A mean nearest-neighbour distance to order: picking from crystals that contain tin

The search covers 16 crystals that contain tin, looking for one with a mean nearest-neighbour distance of 2.27 Å, within 0.05 Å. Each candidate is calculated separately with AM05 in SIESTA 5.4.2. For each candidate, the table below gives its mean atomic mass, which is known beforehand.

| candidate | structure | mean atomic mass (u) |
|---|---|---|
| ZnSnO3 | R-3 | 46.4 |
| GeSnN2 | I-42d | 54.8 |
| SrSnO3 | I4/mcm | 50.9 |
| HfSnPb2O6 | I4mm | 80.8 |
| Al2SnPbO6 | P4/mmm | 47.6 |
| CuAgAu2Sn2 | Immm | 133.8 |
| SnBr2 | rutile | 92.8 |
| Si12GeSn | R3m | 37.7 |
| YSn3 | Cu3Au type | 111.3 |
| LaSn3 | Cu3Au type | 123.8 |
| Si22SnC | Amm2 | 31.2 |
| CsSnBr2Cl | Pmmm | 89.4 |
| Si11Sn | Pmm2 | 35.6 |
| SnAs | rock salt | 96.8 |
| InAg9Sn2 | P-6m2 | 110.3 |
| Si2Sn | I-4m2 | 58.3 |

Within crystals that contain tin, earlier results link a higher mean atomic mass to a larger mean nearest-neighbour distance in most cases. That link steers the choice.

Calculated first, CsSnBr2Cl yields a mean nearest-neighbour distance of 3.08 Å. The value is above the target, so the next choice is Si22SnC, with a lower mean atomic mass of 31.2 u, and it gives 2.26 Å. This crystal meets the target, and the search stops here.